Which of 8 crystals that contain indium has a band gap of 4.17 eV, within 0.08 eV? The band gap is calculated with mBJ in VASP, one candidate at a time. All structures had been relaxed with PBEsol before these calculations.

The mean atomic mass of each candidate is already known and is listed below.

| candidate | mean atomic mass (u) |
|---|---|
| Sc5AlIn2N8 (P2) | 37 |
| InAlN2 (Pmc2_1) | 42 |
| AlGa4InAs6 (Cm) | 73 |
| YAl2InN4 (P2/m) | 39 |
| AlIn3N4 (P-43m) | 53 |
| ScZnInO4 (R3m) | 41 |
| Sc2GaIn3N6 (Cm) | 49 |
| Mg3GaInO6 (R3m) | 32 |

The choice is guided by earlier results for crystals that contain indium. In these, a higher mean atomic mass mostly accompanies a smaller band gap.

Starting with AlIn3N4, the result is 1.46 eV.

This is too low, so a crystal with a lower mean atomic mass is next: Mg3GaInO6, with 32 u. It gives 4.14 eV.

The target was 4.17 eV. This crystal meets it within the tolerance, so the search stops here.